Finding the biaxial strain in the (100) plane that gives Sr2InPd2 (C2/c) a set volume per atom

At which biaxial strain in the (100) plane does the volume per atom of Sr2InPd2 (C2/c) come to 27.144 Å³, within 0.060 Å³? We find out with SevenNet-0 in SevenNet. The runs exist for 0, +1.5, +3 and +4.5 %, and for no other settings.

The first run, at 0 %, gives 26.427 Å³.

Physics points the way here: stretching a crystal usually gives it more volume. With the value too low, we pick +1.5 %. The result is 26.675 Å³.

The last two runs give a linear estimate of about +4.3 %. We choose +4.5 %, the closest setting, and find 27.261 Å³.

The target lies between the results at +1.5 % and +4.5 %. So we try +3 %, between the two. It gives 26.952 Å³.

No setting meets the target of 27.144 Å³. The settings +3 % and +4.5 % are neighbours, and the target lies between their results. Neither result falls within the tolerance. The closest is +4.5 %, with 27.261 Å³. A straight line between the two results reaches 27.144 Å³ at about +3.9 %.

Here are all the runs in order.

```json
[
  {"strain (%)": 0, "volume per atom (Å³)": 26.427},
  {"strain (%)": 1.5, "volume per atom (Å³)": 26.675},
  {"strain (%)": 4.5, "volume per atom (Å³)": 27.261},
  {"strain (%)": 3, "volume per atom (Å³)": 26.952}
]
```